Calculations with PBEsol in VASP were used to determine the biaxial strain in the (001) plane at which Ga2Cu (P4/mmm) attains a density of 7.695 g/cm³, within 0.010 g/cm³. Only the settings -2.25, -1.5, -0.75 and 0 % are accessible in the present set of runs.

At 0 %, the initial calculation yields 7.463 g/cm³. At this stage the result was too low. It is known that stretching a crystal usually lowers its density, so -1.5 % was chosen next, giving 7.618 g/cm³. At -2.25 %, the setting closest to the linear estimate of -2.25 %, the result is 7.691 g/cm³. The result agrees with the target of 7.695 g/cm³ within the tolerance, so the search stopped here.